I wanted to find the strain along [0001] under uniaxial stress at which the volume per atom of In6SbAs3P2 (P31m) reaches 27.02 Å³, within 0.02 Å³, using PET-OMAD-S+D3(BJ) calculations in UPET 0.3.1. Only the settings -3, -2, -1 and 0 % are open to me for calculations.

At 0 %, the first result was 27.27 Å³. At this point the result is too high. I know that stretching a crystal usually gives it more volume, so the next setting to try is -1 %. It gave 27.14 Å³. A straight line through the last two runs reaches the target at about -1.9 %. The nearest available setting is -2 %, which gave 27.01 Å³. The result lies within the tolerance of the target, so no further runs are needed.

For reference, I collect every run from this section below, in the order they were carried out.

```json
[
  {"strain (%)": 0, "volume per atom (Å³)": 27.27},
  {"strain (%)": -1, "volume per atom (Å³)": 27.14},
  {"strain (%)": -2, "volume per atom (Å³)": 27.01}
]
```